At which strain along [100] under uniaxial stress does the volume per atom of HfVO4 (Cmmm) reach 11.021 Å³, within 0.010 Å³? Calculations with PBEsol in VASP answer this. Calculations are available only at -0.8, 0, +0.8 and +1.6 %.

At 0 %, the first run gives 11.040 Å³. −0.8 % comes next and gives 10.991 Å³. It was chosen because the value so far is too high and stretching a crystal usually gives it more volume. The target of 11.021 Å³ falls between the results for the adjacent settings −0.8 % and 0 %, and neither is within the tolerance. Interpolation gives about −0.31 %. Of the settings available, 0 % is closest, with 11.040 Å³.